**Si2Ge3Sn (I-4m2): adjusting biaxial strain in the (001) plane to reach a wanted density**

The aim here is a density of 4.46 g/cm³ for Si2Ge3Sn (I-4m2), accurate to 0.01 g/cm³, and the setting to vary is the biaxial strain in the (001) plane. All runs use PBEsol in GPAW. It is worth stating the constraint explicitly: the only settings available for runs are 0, +1, +2 and +3 %.

At +2 %, the starting point, the result is 4.51 g/cm³. The value so far is too high. Since stretching a crystal usually lowers its density, the next setting should lie on the side this indicates, and so we take +3 %, which gives 4.46 g/cm³. That meets the tolerance, and we can stop after two runs.